**Reaching a set band gap in BN (Fmm2) by changing the number of layers**

The question is at which number of layers the band gap of BN (Fmm2) reaches 5.41 eV, within 0.04 eV. We answer it with HSE06@PBE calculations in GPAW. The atoms sit where a prior rev-vdW-DF2 relaxation put them. The settings we can actually compute are 1, 2, 3 and 4 layers, and no others.

The first run, at 1 layer, gives 5.64 eV. The first run used an end of the available range and gave a value above the target. Only settings on one side remain, so 2 layers is run next. It gives 5.40 eV. That is within the tolerance, so the search stops here.